For SnO (P4/nmm), the question is which isotropic strain gives a shortest interatomic distance of 2.225 Å within 0.001 Å. Each run is a PBEsol calculation in the unnamed code. Calculations are available only at 0, +0.6, +1.2 and +1.8 %.

At 0 %, the starting point, the result is 2.211 Å. So far the value is too low. It is known that stretching the lattice lengthens the bonds. Accordingly +0.6 % is tried next and yields 2.217 Å. A straight line through the last two runs reaches the target at about +1.40 %. The nearest available setting, +1.2 %, gives 2.224 Å. This is within the tolerance of the target, and the search ends after three runs.